Finding the share of K replaced by Na that gives K2TeO3 (P-3) a desired lattice parameter a

Suppose we need the lattice parameter a of K2TeO3 (P-3) to be 5.91 Å, within 0.03 Å. Calculations with PBEsol in GPAW tell us which share of K replaced by Na achieves this. Calculations are available only at the following settings: 0, 25, 50, 75 and 100 %.

A first calculation at 100 % yields 5.76 Å. The opening run was placed at the edge of the range of settings. Its result fell short of the target, which leaves only the settings on one side to explore. Moving to 50 % gives 6.02 Å.

The last two runs, joined by a straight line, suggest about 71 %. We therefore try 75 %, the nearest available setting, which gives 5.91 Å. That is close enough to the target of 5.91 Å, and the search stops.

For reference, all of the runs discussed so far are collected in the following table in the order in which they were made.

```
share replaced (%)  a (Å)
100                  5.76
50                   6.02
75                   5.91
```